The thickness of a film with (100) faces is adjusted until the surface energy of Ge3C (P-4m2) lies within 0.020 J/m² of 0.719 J/m². Each run uses PBEsol as implemented in GPAW. The available runs cover the settings 5.4, 9.1, 12.7 and 16.3 Å. No other setting can be run.

The first run, at 5.4 Å, gives 1.095 J/m².

The first run was made at an extreme setting. Its result was too high. This left only the settings on one side as candidates. The next choice was 12.7 Å, which gave 0.728 J/m².

The target was 0.719 J/m², and this result lies within the tolerance. The search therefore ends.